Aim: a crystal among 13 crystals of space group P-4m2 that contain sulfur with a formation energy of -0.3846 eV/atom, within 0.0400 eV/atom. Method: PET-OMAD-S in UPET, one candidate at a time.

Known beforehand is the mean atomic mass of each candidate, as listed here:

\begin{tabular}{lr}
\hline
candidate & mean atomic mass (u) \\
\hline
ZnBeS2 & 35 \\
Zn3HgS4 & 66 \\
Cd3HgS4 & 83 \\
In3CuSb2S2 & 89 \\
ZrHfS4 & 66 \\
AgGaS2 & 60 \\
Mg2SeS & 40 \\
Hg2SeS & 128 \\
Zn6Te4SeS & 84 \\
CuInS2 & 61 \\
CdHgS2 & 94 \\
Pt2PbTeS2 & 132 \\
Mg3HgS4 & 50 \\
\hline
\end{tabular}

I guide the choice by a trend seen in earlier results for crystals of space group P-4m2 that contain sulfur: those with a higher mean atomic mass mostly have a higher formation energy.

I begin with Cd3HgS4 and obtain a formation energy of -0.5204 eV/atom. Since the result falls short of the target, I choose CdHgS2, with a higher mean atomic mass of 94 u. It yields -0.4077 eV/atom. With this crystal the target is met, and I end the search after two runs.